## The share of Ga replaced by In at which AgGaS2 (I-42d) attains a chosen lattice parameter c

Using the unnamed code with r2SCAN, we looked for the share of Ga replaced by In at which AgGaS2 (I-42d) attains a lattice parameter c of 10.49 Å, accepting results within 0.01 Å. Runs are available at 0, 6.25, 10 and 25 % and at no other settings.

At 0 %, the starting point, the result is 10.39 Å. Because the first run was already at a limit of the range and came out too low, the remaining choices all fall on one side. 6.25 % was next in line and produced 10.45 Å. From a straight line through the last pair of results, the target should be reached near 10.4 %. The nearest setting available to us is 10 %, and it yields 10.49 Å. The result falls within the tolerance, so this setting is the one we keep.